We seek, among 15 crystals that contain barium, a crystal whose formation energy is -1.5020 eV/atom to within 0.1000 eV/atom. Each candidate is calculated in turn using AM05 in SIESTA. The mean nearest-neighbour distance of each candidate is known from earlier calculations and is listed below.

```
candidate           mean nearest-neighbour distance (Å)
Ba3N (P6_3/mcm)                                  2.6821
BaSrH4 (P4/mmm)                                  2.5989
BaMgHfTiO6 (F-43m)                               2.1386
Ba2TiSnO6 (Fm-3m)                                2.1674
Ba3Ti2O7 (Fmm2)                                  2.1258
BaSrNiMoO6 (F-43m)                               2.1124
BaTiS3 (P4mm)                                    2.5425
KBaI2Br (P4/mmm)                                 3.4801
BaSrTi2O6 (Amm2)                                 2.0800
BaTiO3 (R3m)                                     2.0583
Ba6GeSnO2 (Fm-3m)                                2.9205
Ba8Bi4NF (C2/m)                                  3.0370
BaSr2Hf3O9 (P-3m1)                               2.2214
Ba2TaRuO6 (P4/mmm)                               2.1501
Ba2N (R-3m)                                      2.7170
```

Among crystals that contain barium, a larger mean nearest-neighbour distance mostly goes with a higher formation energy, according to earlier results. The search uses this rule. For Ba8Bi4NF, the first candidate, the calculation gives -1.3451 eV/atom. The value exceeds the target, so the choice moves to a smaller mean nearest-neighbour distance. Ba6GeSnO2 (2.9205 Å) gives -1.4927 eV/atom. Since this agrees with the target -1.5020 eV/atom, the crystal sought has been found.